Screening crystals of space group P3m1 that contain sulfur for a wanted minimum direct gap

This search covers 15 crystals of space group P3m1 that contain sulfur and looks for a minimum direct gap of 1.93 eV within 0.08 eV, using r2SCAN+D4 as implemented in VASP for one candidate after another. From earlier calculations we already know the volume per atom of every candidate. Here they are:

```
candidate   volume per atom (Å³)
MgCd2S3                    24.24
MgZn3S4                    20.09
Al4TeSeS2                  24.88
GaTlS2                     24.31
Al4Te2SeS                  27.36
CdZnS2                     22.19
Al4Se3S                    24.28
Cd6TeSe3S2                 28.38
Cd2HgS3                    25.42
Cd2SeS                     26.85
GaIn3S4                    25.27
Ga4TeSeS2                  24.47
In2Se2S                    24.95
Ga4Se3S                    23.83
In4TeSeS2                  29.68
```

Earlier results tell us that for crystals of space group P3m1 that contain sulfur, the minimum direct gap is mostly smaller when the volume per atom is larger. That guides the choice here.

1. First up is Ga4TeSeS2, with a result of 0.87 eV.
2. That is too low, so next we take a crystal with a smaller volume per atom: MgZn3S4, whose volume per atom is 20.09 Å³. It gives 2.92 eV.
3. Fitting a straight line to the last two results gives an estimated volume per atom of 22.21 Å³. CdZnS2, at 22.19 Å³, is the best match left. It yields 1.90 eV.

That meets the target of 1.93 eV within the tolerance, and the search stops here.